Solution: choosing the share of S replaced by As that gives MgZnHg2S4 (Pmm2) its wanted lattice parameter b

Using PBEsol in VASP, runs at several settings of share of S replaced by As are made until the lattice parameter b of MgZnHg2S4 (Pmm2) lies within 0.0100 Å of 3.9517 Å. Runs can be done only at 0, 6.25, 12.5 and 25 %.

To begin, 6.25 % is tried, giving 3.9885 Å.

One run cannot tell which way lowers the value, so the next is at 0 %. It gives 4.0218 Å.

Drawing a straight line through the last two results puts the target at about 13.2 %, so 12.5 % is run next and gives 3.9831 Å.

Next comes 25 %, the available setting nearest to 22.6 %, where a straight line through the last two runs reaches the target. It gives 3.9324 Å.

As the target of 3.9517 Å sits between the results of the neighbouring settings 12.5 % and 25 % and neither is within the tolerance, no setting fits. 25 % is the closer of the two, at 3.9324 Å. Drawing a straight line between the two results, the target would be met at about 20.2 %.

The table below collects every run from the steps above, in the order they were carried out.

```
share replaced (%)   b (Å)
6.25                3.9885
0                   4.0218
12.5                3.9831
25                  3.9324
```